## Screening of crystals that contain aluminium for a given band gap

Among 10 crystals that contain aluminium, a crystal with a band gap of 1.836 eV, within 0.070 eV, is sought. Candidates are calculated one after another with PBEsol, using PySCF 2.15.1. Prior to these calculations, the structures had been relaxed with PBE. The following table lists the candidates with their previously known mean atomic mass.

| candidate | structure | mean atomic mass (u) |
|---|---|---|
| AlAs | rock salt | 51 |
| AlMo4Se8 | F-43m | 80 |
| AlInAs2 | P-4m2 | 73 |
| AlP | R-3m | 29 |
| Al2AsP | Pmmn | 40 |
| Al2S3 | R-3c | 30 |
| AlSb | wurtzite | 74 |
| AlAs | wurtzite | 51 |
| AlInSbAs | R3m | 85 |
| AlRuW | P-62m | 104 |

The choice of the next candidate is guided by earlier results for crystals that contain aluminium, in which a higher mean atomic mass is mostly accompanied by a smaller band gap.

Beginning with AlInSbAs, the calculation yields a band gap of 0.000 eV.

Because the result lies below the target, the choice falls on a crystal with a lower mean atomic mass, namely Al2S3 (30 u). The calculated value is 2.376 eV.

On a linear estimate from the last two results, the target corresponds to a mean atomic mass of about 42 u. The nearest remaining candidate is Al2AsP, with 40 u. It gives 0.000 eV.

No remaining candidate has a mean atomic mass in the range indicated by the search, from 30 u to 40 u, and the search is therefore closed. That range follows from the results so far together with the rule applied throughout. Of the crystals computed, Al2S3 came closest, with 2.376 eV.